# A target density among crystals that contain zinc

Here we search 14 crystals that contain zinc for one whose density comes to 4.35 g/cm³ within 0.10 g/cm³. Calculations with PBE in CP2K 2026.2 are run for one candidate at a time.

The table below gives the known mean atomic mass of each candidate.

| candidate | mean atomic mass (u) |
|---|---|
| ZnSe (rock salt) | 72 |
| ZnSnAsP (R3m) | 72 |
| Ba2ZnSb2 (Ibam) | 117 |
| Mg2ZnCdO4 (P3m1) | 36 |
| Zn3SeS2 (I-4m2) | 57 |
| ZnPbS2 (R3m) | 84 |
| ZnSi2GeN4 (I-4) | 31 |
| Ti2ZnCdO6 (R3) | 37 |
| ZnAg (CsCl type) | 87 |
| TiZnBi2 (P3m1) | 133 |
| Zn3Cd2Se2S3 (R3m) | 68 |
| ZnCdHg4Te6 (C2) | 145 |
| ZnCdHgSe3 (P3m1) | 103 |
| ZnCu2GeS4 (I-42m) | 49 |

Earlier results for crystals that contain zinc show that those with a higher mean atomic mass mostly have a higher density. We used this to guide our choice of candidates.

First we calculate ZnCdHgSe3, which gives 6.03 g/cm³. Since we are above the target, we look for a lower mean atomic mass. For Zn3SeS2 it is 57 u, and the result is 4.39 g/cm³. So this is the crystal that was sought, and the search ends at this point.